Search over 11 crystals that contain yttrium for a formation energy of -1.35 eV/atom, within 0.10 eV/atom. One PBE calculation per candidate, run in VASP.

Candidates with their known mean atomic mass:

\begin{tabular}{lrr}
\hline
candidate & structure & mean atomic mass (u) \\
\hline
GdYV2O8 & I-4m2 & 40 \\
YCo4C & P6/mmm & 56 \\
YMn4As12 & Im-3 & 71 \\
Y2Ni3AsCl & R3m & 66 \\
RbYMn2O6 & P-6m2 & 38 \\
CaY2SnS6 & P-6m2 & 53 \\
GdYAs2 & R-3m & 99 \\
YO & rock salt & 52 \\
YCd4BiO4 & P4/mmm & 81 \\
Y4S5O & Cm & 53 \\
YCoSn4 & Cmmm & 104 \\
\hline
\end{tabular}

For crystals that contain yttrium, earlier results link mean atomic mass and formation energy: where the mean atomic mass is higher, the formation energy is mostly higher as well. This sets the order of the search.

YMn4As12 is calculated first and gives -0.28 eV/atom. The result is too high. Moving to a lower mean atomic mass, YO at 52 u gives -2.81 eV/atom. A linear estimate puts the target at a mean atomic mass of about 63 u. Y2Ni3AsCl comes nearest with 66 u and yields -0.58 eV/atom. Drawing a straight line through the last two results gives about 61 u for the mean atomic mass. Of those left, YCo4C (56 u) is nearest: -0.16 eV/atom. YCo4C went the wrong way despite its mean atomic mass, so the mean atomic mass alone does not decide. Continuing. To bring the value down, CaY2SnS6 is chosen for its lower mean atomic mass (53 u). Result: -1.36 eV/atom. This crystal is the one that was looked for, and the search ends.